This report tracks a search: we vary the share of Ni replaced by Co for Ni3BrCl5 (Cm) until its mean nearest-neighbour distance reaches 2.402 Å within 0.001 Å, calculating with rev-vdW-DF2 in VASP 6.6.1. At present the workflow accepts just the settings 0, 33.3, 66.7 and 100 %.

We start at 66.7 % and get 2.407 Å.

Since the value is too high and one point gives no direction, we make a second run at 33.3 %. It yields 2.402 Å.

This falls within the tolerance, which completes the search in two runs.